Formation energy of crystals that contain aluminium and selection of a candidate

For 11 crystals that contain aluminium, the task is to find one whose formation energy equals -0.1138 eV/atom within 0.0200 eV/atom, by calculating the formation energy of single candidates in VASP with PBE.

The volume per atom of each candidate is known from earlier calculations and is listed below.

```
candidate      structure  volume per atom (Å³)
Al3Ga3Sb3As2P       P31m                26.120
AlGa5SbAs5            Pm                24.821
VAlCoCu             P4mm                12.390
Al2CoIr          Heusler                12.794
Al3BSbAs2P          Amm2                21.752
Al2Ga3In5Sb10         Pm                33.280
NdAlGe            I4_1md                22.885
Al6Sb2As3P            Cm                25.119
YScAl3N5            Imm2                10.566
Al4GaSb5             I-4                30.213
Al3CuPt             P3m1                15.791
```

For crystals that contain aluminium, earlier results indicate that the formation energy is mostly higher where the volume per atom is larger. The candidates are chosen on this basis.

The search begins with Al3BSbAs2P, giving -0.2331 eV/atom. Being below the target, the result points to a larger volume per atom. For AlGa5SbAs5 (volume per atom 24.821 Å³), the calculation gave -0.3090 eV/atom. Contrary to expectation, AlGa5SbAs5 gave a result further from the target, so the volume per atom cannot serve as the sole guide. Further candidates are considered. As the last result is too low, Al4GaSb5, with a larger volume per atom (30.213 Å³), was calculated next and gave -0.1654 eV/atom. A straight line through the last two results put the target at a volume per atom of about 32.151 Å³. Of the remaining candidates, Al2Ga3In5Sb10 came nearest (33.280 Å³) and gave -0.1233 eV/atom. This is within the tolerance of the target, so this crystal is the one sought, and the search was ended after four runs.